ZrHfNbS6 (P3m1): in-plane stress controlled by biaxial strain in the (0001) plane

A series of PBE+D3(BJ) calculations with VASP was used to identify the biaxial strain in the (0001) plane at which the in-plane stress of ZrHfNbS6 (P3m1) comes to 3.768 GPa, within 0.400 GPa. Calculations are available only at the following settings: -2.4, -1.2, +1.2 and +2.4 %.

The first run, at +1.2 %, gives 1.978 GPa.

It is known that more stretching needs more tensile stress. As the value so far was too low, the search moved to +2.4 %, where the result was 3.782 GPa.

With the target of 3.768 GPa reproduced within the tolerance, the search is complete.